We want to know the biaxial strain in the (001) plane at which ZnS (rock salt) has a mean nearest-neighbour distance of 2.482 Å, to within 0.004 Å. The runs below were done with PBEsol in VASP. Calculations are available only at the following settings: -2.4, -1.6, -0.8 and 0 %.

At 0 %, the first run gives 2.510 Å.

Given that the value is too high and that stretching a crystal usually moves its atoms apart, the appropriate next setting is -1.6 %. It yields 2.470 Å.

A straight line through the two latest points meets the target at roughly -1.12 %, so the next run is at the nearest available setting, -0.8 %. It yields 2.490 Å.

For the settings available, 2.482 Å cannot be hit. It lies between the results of the neighbouring settings -1.6 % and -0.8 %, and neither is within the tolerance. The nearest result is 2.490 Å, from -0.8 %. Drawing a straight line between the two gives about -1.12 % for the target.